# Mean nearest-neighbour distance of AlN (single layer) as a function of share of Al replaced by Ga

Using the unnamed code with r2SCAN, we search for the share of Al replaced by Ga that brings the mean nearest-neighbour distance of AlN (single layer) to 1.798 Å within 0.002 Å. The accessible settings are restricted to 0, 25, 50, 75 and 100 %.

At 50 %, the result is 1.803 Å.

This is too high, and one run does not show the direction, so a second run follows at 100 %. It gives 1.837 Å.

The direction was wrong. On the opposite side, at 25 %, the result is 1.798 Å.

This satisfies the tolerance, and the search is complete after three runs.